For Pt2SiGe (Pmc2_1), the biaxial strain in the (001) plane that gives a strain normal to the plane of 1.412 % within 0.300 % is determined with PET-OMat-S, using UPET. Only the settings -2, -1, +1 and +2 % are available for runs.

The search is started at +1 %, where -1.322 % is obtained. The value obtained so far is too low. Since a crystal that is stretched in a plane usually gets thinner across it, -2 % was run next, and 2.800 % was obtained. A straight-line estimate through the last two points gives about -1.0 %. The nearest available setting is -1 %, and it yields 1.371 %. This lies within the tolerance of the target, and the search is stopped here.